**Candidates among crystals of space group P4/nmm that contain aluminium for a specified maximum zone-centre phonon frequency without LO shift**

Which of 9 crystals of space group P4/nmm that contain aluminium has a maximum zone-centre phonon frequency without LO shift of 275 cm⁻¹, within 10 cm⁻¹? I calculate the maximum zone-centre phonon frequency without LO shift one candidate at a time with PBEsol in the unnamed plane-wave code. Earlier calculations give the mean nearest-neighbour distance of each candidate:

\begin{tabular}{lr}
\hline
candidate & mean nearest-neighbour distance (Å) \\
\hline
YMnAl & 2.6674 \\
MgAlSi & 2.6266 \\
NbAlC & 2.0748 \\
AlNiBN & 1.6761 \\
LiAlGe & 2.6131 \\
BaAl2 & 2.9748 \\
TaAlN & 2.2976 \\
ThAl2Au2 & 2.6810 \\
ScHfAl & 2.9211 \\
\hline
\end{tabular}

Earlier results for crystals of space group P4/nmm that contain aluminium show that those with a larger mean nearest-neighbour distance mostly have a lower maximum zone-centre phonon frequency without LO shift. I use this to guide the choice.

The first candidate is AlNiBN, and its maximum zone-centre phonon frequency without LO shift comes out as 1374 cm⁻¹.

Too high. I pick ScHfAl, with a larger mean nearest-neighbour distance of 2.9211 Å, and get 274 cm⁻¹.

This is the crystal I was looking for, so the search ends here.